The question was at which biaxial strain in the (110) plane the minimum direct gap of GeO2 (Fd-3m) came to 4.485 eV, within 0.020 eV. This was answered by HSE06@PBE calculations in GPAW. Geometry: relaxed with PBEsol prior to the calculations recorded here. Runs were possible only at -2, -1, 0, +1 and +2 %.

The first run, at +2 %, gave 3.946 eV.

The result of the first run, made at an end of the range of settings, was too low. That left only the settings on one side. +1 % was tried next and gave 4.179 eV.

A linear estimate placed the target at about −0.3 %. The run was made at 0 % instead, as the nearest possible setting, and gave 4.377 eV.

From a straight line through the last two points, the target lay at about −0.5 %. At −1 %, the nearest available setting, the result was 4.471 eV.

The search ended here, since the result was inside the tolerance. Total: four runs.